For ZnO (P4_2/mnm), we look for the pressure that brings the mean nearest-neighbour distance to 1.919 Å, allowing a tolerance of 0.001 Å. Each run is a PBEsol calculation in VASP 6.6.1. Calculations can be run only at the settings 0, 1.5, 3, 4.5 and 6 GPa.

We begin at 0 GPa, which gives 1.942 Å.

The result is too high. Physics helps with the next choice here: pressure usually brings the atoms closer together. Following this, we move to 3 GPa, which gives 1.927 Å.

Fitting a straight line to the last two points, we expect the target at roughly 4.6 GPa. The closest available choice, 4.5 GPa, yields 1.921 Å.

We moved in the right direction but did not go far enough. The next run is at 6 GPa, further on, and gives 1.914 Å.

Between 4.5 GPa and 6 GPa there is no further setting to try, and the target of 1.919 Å sits between their results without either one being close enough. We therefore report 4.5 GPa, whose result of 1.921 Å is the closer one. If the value changed linearly between the two, the target would be reached at about 4.9 GPa.

The table below lists all the runs described above, in the order in which they were carried out.

\begin{tabular}{lr}
\hline
pressure (GPa) & mean nearest-neighbour distance (Å) \\
\hline
0 & 1.942 \\
3 & 1.927 \\
4.5 & 1.921 \\
6 & 1.914 \\
\hline
\end{tabular}